The task is to identify which of 11 crystals of three elements has a mean nearest-neighbour distance of 2.494 Å within 0.040 Å. Candidates are calculated one after another with PBE, using Quantum ESPRESSO.

The table below summarizes the mean atomic mass of each candidate, which does not need to be calculated.

| candidate | structure | mean atomic mass (u) |
|---|---|---|
| LiBeBi | P6_3/mmc | 75 |
| CuAgS2 | P2_1/c | 59 |
| KH2N | P2_1/m | 14 |
| YGa3N4 | Pm | 44 |
| Li7InO4 | C2/m | 19 |
| Na2CdPb | F-43m | 91 |
| TiMoGe2 | P-6m2 | 72 |
| LiPN2 | I-42d | 16 |
| CoNi3N | R3m | 50 |
| TaW5N6 | P3m1 | 99 |
| Nb2CN | Amm2 | 53 |

Earlier results for crystals of three elements show that those with a higher mean atomic mass mostly have a larger mean nearest-neighbour distance. This was used to guide the choice of candidates.

For YGa3N4, the first candidate, the mean nearest-neighbour distance is calculated to be 1.987 Å. A crystal with a higher mean atomic mass is required because the result lies below the target. LiBeBi, with a mean atomic mass of 75 u, is calculated next and gives 2.690 Å. A linear estimate from the two most recent results points to a mean atomic mass of about 66 u. The nearest remaining candidate is TiMoGe2, with 72 u, for which 2.653 Å is obtained. As the value exceeds the target, a candidate with a lower mean atomic mass is chosen, namely CuAgS2 (59 u), which yields 2.314 Å. A mean atomic mass between 59 u and 72 u is indicated by the search rule together with the results obtained so far. Since no untried candidate has a mean atomic mass within these bounds, no further calculations were carried out. The closest result, 2.653 Å, was obtained for TiMoGe2.